### Finding a target minimum direct gap among crystals of 5 elements

The question was which of 11 crystals of 5 elements had a minimum direct gap of 1.04 eV, within 0.10 eV. We calculated the minimum direct gap one candidate at a time, with r2SCAN in GPAW. The crystal structures had been relaxed with PBE before these calculations. The mean atomic mass did not need calculating. It was known for all candidates, as follows.

```
candidate     structure  mean atomic mass (u)
SrLaNbZnO6        F-43m                  48.1
CsRbHf2Cu2N4      I-42m                  75.8
Al4Ga2Sb4AsP       P3m1                  70.0
KBe2BO3F2           R32                  17.1
LiTaNbAgO6           C2                  48.5
BaCaYNbO6         F-43m                  45.5
BaSrSnPbO6         P3m1                  64.7
MgZnSiGeO6           R3                  28.6
SrZrHfSnO6          R3m                  57.2
BaSrZrSnO6          I-4                  53.1
ScAlInBiO6           R3                  49.2
```

Among crystals of 5 elements, a higher mean atomic mass had mostly gone with a smaller minimum direct gap in earlier results. We used this to choose. First came ScAlInBiO6. Its minimum direct gap was 3.57 eV. That was too high. So a crystal with a higher mean atomic mass came next: CsRbHf2Cu2N4, with 75.8 u. It gave 0.98 eV. That was within the tolerance, so this crystal was the one sought. No more crystals were tried.